Which of the 9 crystals of space group R3m has a maximum zone-centre phonon frequency without LO shift of 220.5 cm⁻¹, give or take 20.0 cm⁻¹? I checked one candidate at a time with MACE-MPA-0 calculations in MACE 0.3.16. From calculations done before, the mean nearest-neighbour distance of each candidate is as follows:

| candidate | mean nearest-neighbour distance (Å) |
|---|---|
| Al3In2As3N2 | 2.26 |
| AlGa3Sb3As | 2.61 |
| In5Au2Sb7 | 2.80 |
| Hg2PCl | 2.58 |
| CaCO3 | 1.51 |
| ZrGeC2 | 2.05 |
| LiGaAsI | 2.56 |
| Mn2SbAsO6 | 1.94 |
| Mn3GaFe3Si | 2.43 |

To choose, I relied on what earlier results show for crystals of space group R3m: where the mean nearest-neighbour distance is larger, the maximum zone-centre phonon frequency without LO shift is mostly lower.

First up was CaCO3, with a result of 1414.0 cm⁻¹. The value was above the target. Going to a larger mean nearest-neighbour distance meant In5Au2Sb7, at 2.80 Å, which gave 175.4 cm⁻¹. The last two results, joined by a straight line, point to a mean nearest-neighbour distance of about 2.75 Å. Among those left, AlGa3Sb3As is closest with 2.61 Å. Its result was 325.6 cm⁻¹. The search has come to an end without a match. Going by the results so far and the rule that guided the search, the crystal we want should have a mean nearest-neighbour distance between 2.61 Å and 2.80 Å, but none of the untried candidates falls in that range. The closest I got was In5Au2Sb7, at 175.4 cm⁻¹.